At which share of Te replaced by Se does the volume per atom of GeSn3Te4 (R3m) come to 26.9 Å³, within 0.2 Å³? This is determined here by calculations with PBEsol, carried out in VASP 6.6.1. Only the settings 0, 25, 50, 75 and 100 % were available for the runs.

We start at 50 %, where the calculation yields 27.9 Å³. As the result is too high and the direction of change is not yet known, we try 0 % next and obtain 30.2 Å³.

A linear estimate from the last two results places the target near 72 %, so the next run is at 75 %, the closest available setting. It yields 26.8 Å³. The value of 26.8 Å³ at 75 % satisfies the target of 26.9 Å³, and the search is complete after three runs.